At which biaxial strain in the (11-20) plane does the density of AuSn (NiAs type) reach 11.498 g/cm³, within 0.010 g/cm³? I answer this with PBEsol calculations in the unnamed code. Runs are available at 0, +1, +2 and +3 % and at no other setting.

Starting at +3 %, I obtain 11.422 g/cm³. With the value too low, I look at what we know: stretching a crystal usually lowers its density. This points me to +1 %, and that run gives 11.569 g/cm³.

The linear estimate from the last two runs is about +2.0 %. I use +2 %, the nearest available setting, which gives 11.498 g/cm³. The result lies within the tolerance, so I am done after three runs.